Calculations with LDA in GPAW are used to find which of 13 films that contain sodium has an ionisation energy of 3.532 eV, within 0.090 eV. They are made for one candidate at a time. The geometry of each crystal comes from an earlier relaxation with PBEsol, which is a different method from the one used here.

The following table gives, for each candidate, the band gap obtained in earlier calculations.

```
candidate	crystal structure	film	band gap (eV)
NaSb(001)	P2_1/c	16.4 Å	0.6
Na2Li3I5(110)	–	10 Å, Na at the surface	3.1
Na2LiH3S3(100)	–	11 Å, Li at the surface	2.8
Na2AgH3S3(100)	–	11 Å, Ag at the surface	1.5
NaLaO2(001)	I4_1/amd	14.2 Å	2.1
KNaZn2P2(11-20)	–	8 Å, Na at the surface	1.4
NaHS(100)	–	11 Å, Na at the surface	2.8
Na4H2BrCl(11-20)	–	7 Å, Br at the surface	3.2
Na2HCl(11-20)	–	7 Å, Cl at the surface	3.2
Na2Mg2SbAs(110)	Pmma	9.0 Å	0.8
Na3I2Br(11-20)	P-6m2	8.6 Å	3.4
NaHO(010)	P2_1/m	5.1 Å	2.5
KNa2H3S3(100)	–	11 Å, K at the surface	2.7
```

Earlier results for films that contain sodium show that those with a larger band gap mostly have a higher ionisation energy. This guides the choice of the next candidate.

1. The search starts with KNa2H3S3(100). Its ionisation energy is 4.048 eV.
2. The result lies above the target. We therefore turn to a crystal with a smaller band gap, namely NaLaO2(001) (2.1 eV), and obtain 3.520 eV.

This crystal satisfies the search, which ends here after two runs.